The aim here is to find the biaxial strain in the (0001) plane at which the strain normal to the plane of Co3CuAg2 (P3m1) reaches 0.538 %, to within 0.100 %. This was done with calculations using MACE-MPA-0 in MACE. Because the available runs cover just -1.6, -0.8, +0.8 and +1.6 %, the question can only be answered to the resolution of these settings.

Starting at +0.8 % gives a value of -0.517 %. It is known that a crystal that is stretched in a plane usually gets thinner across it. As the result up to this point was too low, this pointed towards -0.8 %, which gave 0.499 %. This is close enough to 0.538 % to meet the tolerance, and so the search ended.